### On the pressure required for a given lattice parameter a of Al2Ga2InSb5 (Imm2)

I searched for the pressure that gives Al2Ga2InSb5 (Imm2) a lattice parameter a of 4.26 Å, accepting a deviation of 0.01 Å. All runs used PBEsol with VASP 6.6.1. Runs are possible at 0, 2, 4 and 6 GPa and at no other settings.

At 4 GPa, the calculation gives 4.30 Å. Because pressure usually shortens the lattice parameters, and the current value is too high, the appropriate next step is 6 GPa. The run there gives 4.26 Å. The result is within the tolerance, which ends the search after two runs.